# Choosing one of the crystals that contain silver by its bulk modulus

I tried to identify which of 10 crystals that contain silver has a bulk modulus matching 55 GPa within 3 GPa. For this I ran MACE-MPA-0 calculations in MACE, one candidate at a time.

For each candidate, the volume per atom is known from earlier calculations, as shown in the following table.

| candidate | structure | volume per atom (Å³) |
|---|---|---|
| Cd2Ag3BiO6 | C2/m | 16.650 |
| LiAg2Sn | Pm-3m | 18.647 |
| AlCu2Ag | Heusler | 14.123 |
| AlAgAs2P2 | C2 | 21.607 |
| AlCd2AgTe4 | Amm2 | 34.426 |
| AgSe3 | Im-3m | 21.848 |
| LiAgBi2O6 | R3 | 13.566 |
| GaInAg2S4 | I-42m | 23.693 |
| AlCo2Ag | P4/mmm | 13.232 |
| Li4ZnAg2Si | R3m | 15.154 |

Earlier results for crystals that contain silver show that those with a larger volume per atom mostly have a lower bulk modulus. I used this to guide my choice.

My first calculation was for AlAgAs2P2, with a result of 40 GPa. To bring the result up, I went to LiAg2Sn, which has a smaller volume per atom (18.647 Å³). Its result was 55 GPa. That meets the target of 55 GPa within the tolerance, so this is the crystal I wanted, found after two runs.